Calculations with PBEsol in VASP 6.6.1 were run for TiAl (WC type) to find the pressure giving a density of 3.98 g/cm³, within 0.02 g/cm³. The available settings were 0, 4, 8 and 12 GPa, and no runs were made at other values.

At 0 GPa, the first calculation gave 3.84 g/cm³. Because pressure raises the density, a value that was too low pointed towards 8 GPa. The run at 8 GPa gave 4.09 g/cm³.

Drawing a straight line through the last two results gave about 4.5 GPa for the target. The run at 4 GPa, the nearest possible setting, gave 3.97 g/cm³. The value fell within the tolerance around the target of 3.98 g/cm³, which ended the search.

For reference, the runs described above are given below in the order in which they were performed.

```
pressure (GPa)  density (g/cm³)
0                          3.84
8                          4.09
4                          3.97
```